### Finding a target band gap among crystals that contain antimony

The question was which of 13 crystals that contain antimony had a band gap of 1.68 eV, within 0.04 eV. It was answered by r2SCAN0 calculations in VASP, one candidate after another. The structures used here had first been relaxed with PBE.

The mean atomic mass was available for all candidates before the search and is shown in the following table.

\begin{tabular}{lrr}
\hline
candidate & structure & mean atomic mass (u) \\
\hline
Al2GaSb3 & Cm & 81.49 \\
Ag5HgSbO6 & P-31c & 73.67 \\
Bi2Sb2Te3Se3 & Pm & 128.12 \\
B3SbP2 & Imm2 & 36.02 \\
GaInSb2 & F-43m & 107.02 \\
AlGa3Sb4 & P3m1 & 90.40 \\
Al3SbP2 & Imm2 & 44.11 \\
Ga4SbP3 & P-43m & 61.70 \\
Al2In3Sb3P2 & Imm2 & 82.57 \\
Al3SbAs2 & Pm & 58.76 \\
Ga4SbAsP2 & Pmm2 & 67.19 \\
In3SbP2 & Imm2 & 88.03 \\
LaZnSbO & P4/nmm & 85.51 \\
\hline
\end{tabular}

Among crystals that contain antimony, a higher mean atomic mass mostly went with a smaller band gap in earlier results, and the search made use of this.

The search began with Ga4SbAsP2, whose band gap came out as 1.98 eV. To bring the value down, a higher mean atomic mass was needed. Al2GaSb3, with a mean atomic mass of 81.49 u, came next and gave 2.09 eV. For Al2GaSb3, the value moved the wrong way despite the rule of thumb, which showed that the mean atomic mass was not the only factor. The search was continued. To bring the value down, a higher mean atomic mass was needed. GaInSb2, with a mean atomic mass of 107.02 u, came next and gave 0.48 eV. A linear estimate from the last two results placed the target near a mean atomic mass of 87.99 u. The closest remaining candidate was In3SbP2, at 88.03 u, which gave 1.37 eV. From the last two results, a straight line pointed to a mean atomic mass of about 81.42 u. The remaining crystal closest to this was Al2In3Sb3P2, with 82.57 u. Its result was 1.67 eV. With this, the crystal matching 1.68 eV had been found, after five runs.